At what biaxial strain in the (10-10) plane does the volume per atom of AlN (wurtzite) come to 10.331 Å³, within 0.010 Å³? Calculations with PET-MAD-S 1.6 in UPET 0.3.1 answer this. The available settings are limited to -0.5, 0, +0.5 and +1 %.

We start at 0 % and get 10.407 Å³. Our current value is too high, and stretching a crystal usually gives it more volume. The search therefore moves to -0.5 %, which gives 10.334 Å³. That is within the tolerance, so the search ends here.